Which biaxial strain in the (001) plane brings the minimum optical phonon frequency of TiGa (P4/mmm) to 159.4 cm⁻¹? We accept results within 0.7 cm⁻¹. Each run is done with SevenNet 0.13.0 at the SevenNet-0 level. Runs can be done at 0, +0.8, +1.6 and +2.4 % and nowhere else. Any answer has to come from one of these settings.

The search begins at 0 %, with a result of 169.0 cm⁻¹.

The opening run used one end of the settings. Its value is above what we want. Only the settings on one side can help now. With +1.6 %, the result is 159.0 cm⁻¹.

This value is close enough to the target of 159.4 cm⁻¹. The search took two runs.

If exactly 159.4 cm⁻¹ is needed, interpolation points to about +1.536 %.